## A crystal of specified band gap from crystals that contain oxygen

Target: a band gap of 3.852 eV within 0.200 eV, among 10 crystals that contain oxygen. Each candidate is calculated in turn with r2SCAN in GPAW. The formation energy of each candidate is known from earlier calculations:

```
candidate               formation energy (eV/atom)
CrWPO (P4/nmm)                               −0.96
KLaTiO4 (P4/nmm)                             −3.25
LaTiO3 (P3m1)                                −3.12
Ba3SrCa2Mo2O12 (P-4m2)                       −2.91
ZrHfO4 (Pmn2_1)                              −3.73
Sr3V2O8 (R-3m)                               −3.10
CrCu2O4 (Imma)                               −1.26
LaNbPb2O6 (P4/mmm)                           −2.05
SrCaZr2O6 (P4mm)                             −3.51
Ti2GeO6 (C2)                                 −2.68
```

Earlier results for crystals that contain oxygen show that a higher formation energy mostly goes with a smaller band gap. This guides the choice among the candidates.

The search starts with LaNbPb2O6, whose band gap comes out as 0.000 eV.

Too low. Next is ZrHfO4, whose formation energy is lower at −3.73 eV/atom, giving 4.281 eV.

The last two results, joined by a straight line, reach the target at a formation energy of about −3.56 eV/atom. Of the remaining crystals, SrCaZr2O6 with −3.51 eV/atom is closest. It gives 3.841 eV.

This crystal meets the target 3.852 eV within the tolerance and ends the search after three runs.